## A crystal of the required maximum zone-centre phonon frequency without LO shift among crystals that contain gallium

We searched among 8 crystals that contain gallium for one with a maximum zone-centre phonon frequency without LO shift of 716 cm⁻¹, within 20 cm⁻¹, calculating the maximum zone-centre phonon frequency without LO shift of one candidate at a time with PBEsol in Quantum ESPRESSO. Before the search, we gathered the volume per atom of each candidate from earlier calculations:

| candidate | structure | volume per atom (Å³) |
|---|---|---|
| Ca3Ga | Fm-3m | 29.09 |
| K2NaGaAs2 | Ibam | 27.00 |
| LiGa2Rh | Heusler | 13.37 |
| AlGa2As2N | I-4m2 | 18.38 |
| AlGaIn2Sb4 | P-42m | 31.64 |
| AlGaIn2N4 | P-4m2 | 13.00 |
| GaAl3N4 | P-43m | 10.71 |
| GaInP2 | P3m1 | 22.65 |

Earlier data on crystals that contain gallium showed a larger volume per atom mostly paired with a lower maximum zone-centre phonon frequency without LO shift. The next candidate was chosen with this in mind.

The first candidate was LiGa2Rh, whose maximum zone-centre phonon frequency without LO shift came out as 396 cm⁻¹.

Since the value was below the target, the search moved to a smaller volume per atom with GaAl3N4, at 10.71 Å³, which gave 704 cm⁻¹.

This crystal met the target within the tolerance, and the search ended after two runs.